# A target maximum zone-centre phonon frequency without LO shift among crystals of space group I4/mmm

We seek, among 14 crystals of space group I4/mmm, a crystal whose maximum zone-centre phonon frequency without LO shift is 218.05 cm⁻¹, to within 5.00 cm⁻¹. Candidates are calculated one after another with EAM in LAMMPS.

Earlier calculations give the mean nearest-neighbour distance of every candidate. These values are collected in the following table.

| candidate | mean nearest-neighbour distance (Å) |
|---|---|
| Fe2CoNi2 | 2.5054 |
| Fe3Co2 | 2.4543 |
| Fe4Pd | 2.4891 |
| Au5Pd3 | 2.8340 |
| Ta8Au | 2.8359 |
| Pd2Pt3 | 2.7482 |
| TaW2 | 2.7690 |
| NiCu2Pt | 2.5337 |
| Ag3Pd | 2.8462 |
| Fe4Pt | 2.4577 |
| CuPt2 | 2.6266 |
| Co2NiPt | 2.5482 |
| Fe4Ni | 2.4455 |
| TaW6 | 2.7498 |

Among crystals of space group I4/mmm, a larger mean nearest-neighbour distance has in earlier results mostly gone together with a lower maximum zone-centre phonon frequency without LO shift. The search draws on this tendency.

Starting with Ag3Pd, we obtain 186.11 cm⁻¹. The value lies below the target. A smaller mean nearest-neighbour distance is called for, and TaW2, at 2.7690 Å, gives 183.27 cm⁻¹. The result for TaW2 moved away from the target, against the rule of thumb. The mean nearest-neighbour distance is evidently not all that counts. The search continues. Since the value is too low, the next candidate should have a smaller mean nearest-neighbour distance. For CuPt2 (2.6266 Å), the result is 215.47 cm⁻¹. This meets the target of 218.05 cm⁻¹ within the tolerance. The crystal sought has been found after three runs.